Finding the biaxial strain in its plane that gives WMo3S8 (single layer) a target minimum direct gap

Our aim is a minimum direct gap of 1.605 eV for WMo3S8 (single layer), within 0.020 eV. The setting to vary is the biaxial strain in its plane, and each run is a PBE calculation in GPAW. Runs can be done at 0, +0.8, +1.6 and +3.2 %, but not at any setting in between or beyond.

We start at 0 % and get 1.674 eV. Starting at one end of the range gave a value above what we want. From here the search can only go one way, so we try +1.6 %. The result is 1.516 eV. From a straight line through the two latest results, the target should be reached at about +0.70 %. Running at +0.8 %, the nearest option, gives 1.594 eV. This lies within the tolerance, and we stop here after three runs.